# Finding the biaxial strain in the (001) plane at which KNbO3 (cubic perovskite) reaches a target volume per atom

We want a volume per atom of 13.430 Å³ for KNbO3 (cubic perovskite), within 0.040 Å³. The setting to change is the biaxial strain in the (001) plane. All runs are MACE-MPA-0 calculations in MACE. The available settings are -2, -1, 0, +1 and +2 %. Runs at any other setting are not possible.

We start at 0 %. The result is 13.354 Å³. With the value too low, and knowing that stretching a crystal usually gives it more volume, we choose +1 %. This run gives 13.567 Å³. There is no setting between 0 % and +1 %. The target, 13.430 Å³, falls between their results, but neither is close enough. The best we can do is 0 %, which gives 13.354 Å³. If the value changed linearly between the two, it would reach the target at about +0.4 %.